For ZnCd5Se3S3 (P3m1), we want a mean nearest-neighbour distance of 2.4983 Å (within 0.0010 Å) and ask which biaxial strain in the (10-10) plane gives it. Calculations with PBEsol in VASP 6.6.1 were used to find out. The calculations could be done at -2.25, -1.5, -0.75 and 0 % only.

At 0 %, the result is 2.5182 Å. Since stretching a crystal usually moves its atoms apart and our value was too high, it made sense to try -1.5 % next. That run gave 2.5048 Å. Following a straight line through the two latest points, the target should be at roughly -2.23 %. At -2.25 %, the closest setting available, we get 2.4986 Å. That is within the tolerance, so the search stops here.